Among 11 crystals of space group I-42m, the aim was to find one whose electronic permittivity is 7.37, give or take 0.09. Each candidate was calculated in turn with PBEsol, using the unnamed code.

For each candidate, the band gap is known from earlier work, and I've listed it below.

```
candidate,band gap (eV)
Mg2AlAgTe4,1.663
Be2AlCuS4,2.197
Al4CN2O,1.869
K2AlInTe4,1.234
KScHf2O6,3.231
ZnGa2SiN4,2.503
KMg2GaS4,2.604
Zr2HfTiO8,3.467
Mg2AlAgS4,2.326
Mg2AlAgSe4,1.733
Li2HgSiSe4,1.250
```

Within crystals of space group I-42m, earlier results point to a lower electronic permittivity for those with a larger band gap in most cases, so I used that as a guide. First up was KMg2GaS4, at 4.67. That is too low, so the next candidate had a smaller band gap: Li2HgSiSe4, at 1.250 eV. It gave 6.96. Being below the target, this pointed towards a smaller band gap, so I took K2AlInTe4 next, with a band gap of 1.234 eV, and got 7.35. So this is the crystal in question, and the search ended after three runs.